Finding the strain along [1-100] under uniaxial stress that gives BiSbS3 (R3m) a target uniaxial stress

Target: a uniaxial stress of -1.410 GPa for BiSbS3 (R3m), within 0.100 GPa. I vary the strain along [1-100] under uniaxial stress and calculate with MACE-MPA-0+D3(BJ), using MACE 0.3.16. Only -3, -1.5, +1.5 and +3 % can be computed, so I stay with those.

I begin with -1.5 % and get -0.725 GPa. The value so far is too high. Since more stretching needs more tensile stress, I moved to -3 %, which gave -1.416 GPa. That meets the target of -1.410 GPa, and I end the search.